## A screen of crystals that contain tin by band gap

Which of 13 crystals that contain tin had a band gap of 2.496 eV, within 0.100 eV? The band gap was calculated for one candidate at a time with r2SCAN+rVV10 in VASP. The atomic positions and cells came from an earlier relaxation with PBE.

The mean atomic mass was already known for every candidate, as the table below lists.

| candidate | mean atomic mass (u) |
|---|---|
| Si2Sn (P-3m1) | 58 |
| ZrAl2Sn (Pmm2) | 66 |
| NiAuSn2 (P-3m1) | 123 |
| Mg2Sn3O8 (P6_3mc) | 41 |
| Cd2SnF6 (Cmcm) | 51 |
| ZnCdSn2O6 (R3) | 51 |
| SnSiO4 (C2) | 35 |
| SrSnO2 (R3m) | 60 |
| Ni7Si2Sn2 (P3m1) | 64 |
| TiSnAs2Te2 (Imm2) | 95 |
| BaSrHfSnO6 (F-43m) | 62 |
| SnPbBiSb (R3m) | 164 |
| Sr2TiSnO6 (C2/m) | 44 |

For crystals that contain tin, earlier results suggested that a higher mean atomic mass usually meant a smaller band gap, so the search followed that lead.

The calculation for SnSiO4, the first candidate, gave 3.179 eV. That was too high, so the next candidate had a higher mean atomic mass: Cd2SnF6, with 51 u. It gave 2.564 eV. This was the crystal in question, since its value lay within the tolerance of the target.